Finding the pressure at which SrZr3O6 (R32) reaches a set lattice parameter a

The task is to find the pressure at which SrZr3O6 (R32) has a lattice parameter a of 5.852 Å, within 0.005 Å. The runs use PBEsol in VASP. Only the following settings are available: 0, 5, 10 and 15 GPa.

Run one is made at 0 GPa and gives 5.923 Å.

The value so far is too high. Since pressure usually shortens the lattice parameters, the next setting is 5 GPa, which gives 5.885 Å.

By a linear estimate from the last two runs, the target lies near 9.3 GPa. The closest setting available, 10 GPa, gives 5.852 Å.

This is within the tolerance, so the search ends here.